**Using the share of N replaced by P to bring the lattice parameter a of BN (P6_3/mmc) to a wanted value**

The task in this exercise is to find the share of N replaced by P that brings the lattice parameter a of BN (P6_3/mmc) to 2.96 Å, to within 0.04 Å, using r2SCAN+rVV10 as implemented in VASP 6.6.1. Calculations are available only at the following settings: 0, 66.7, 83.3 and 100 %.

We begin at 83.3 % and obtain 3.09 Å.

This is too high. With one point we cannot tell which way to go, so a second run is made at 66.7 %. It gives 2.97 Å.

This is within the tolerance, so the search ends.